Among 13 crystals of four elements, I want one whose effective hole mass is 0.402 mₑ, within 0.070 mₑ. I run r2SCAN in the unnamed plane-wave code, one candidate after another. I relaxed all crystal structures with PBEsol before these calculations.

I start from the band gaps calculated earlier for each candidate.

```
candidate	structure	band gap (eV)
LaScTa2O8	Cm	3.9
Al2InAsP2	P3m1	1.7
MnCd2SiO6	Fm-3m	0.9
Si2GeSnO8	Imm2	3.4
ZrHf2Si3N8	P1	3.1
Ca4ZrHf3S12	Pm	0.8
MgZn3Si4N8	P1	4.0
Li2NbSbO6	R-3	3.4
GaTlTeSe	Ama2	0.7
GaTlTeSe	Amm2	0.7
Al2Ga4AsP5	Pmm2	1.7
Sc3GaIn2N6	P3m1	1.3
Zn2CdHgS4	P3m1	1.3
```

My choice follows earlier results for crystals of four elements, in which the effective hole mass is mostly larger where the band gap is larger.

Sc3GaIn2N6 comes first. It gives 0.624 mₑ. That is above the target. Next is MnCd2SiO6, with a smaller band gap of 0.9 eV. Result: 1.305 mₑ. Against expectation, MnCd2SiO6 ends up further from the target. Other things besides the band gap matter. I carry on. For GaTlTeSe (Ama2), chosen for its smaller band gap of 0.7 eV after a result that was too high, the calculation gives 0.446 mₑ. GaTlTeSe (Ama2) meets the target with 0.446 mₑ.